Which of the crystals of the Cu3Au type has the Fermi velocity we want

The task is to find, among 12 crystals of the Cu3Au type, one with a Fermi velocity of 1.323 ×10⁵ m/s, give or take 0.200 ×10⁵ m/s. Candidates are calculated one by one with LDA in GPAW 26.7.0. The table that follows sets out the volume per atom for each candidate, taken from earlier calculations.

| candidate | volume per atom (Å³) |
|---|---|
| AuPt3 | 15.2 |
| ScPt3 | 15.1 |
| Au3Pt | 16.3 |
| VIr3 | 13.4 |
| Ag3Au | 16.2 |
| ScAl3 | 16.4 |
| TaIr3 | 14.3 |
| NbIr3 | 14.3 |
| Pt3Sn | 15.7 |
| TiPt3 | 14.5 |
| ZrNi3 | 12.2 |
| NiW3 | 14.0 |

Previous results for crystals of the Cu3Au type suggest a useful rule: where the volume per atom is larger, the Fermi velocity is mostly higher too. The search makes use of this.

For TiPt3, the first crystal calculated, the Fermi velocity is 2.612 ×10⁵ m/s.

The last result is too high. Going to a smaller volume per atom means NiW3, with 14.0 Å³, and its result is 5.679 ×10⁵ m/s.

The result for NiW3 moved away from the target, against the rule of thumb, so the volume per atom is not all that counts. The search goes on. To bring the value down, the next choice has a smaller volume per atom: ZrNi3, at 12.2 Å³, giving 1.259 ×10⁵ m/s.

This crystal is the one the search set out to find.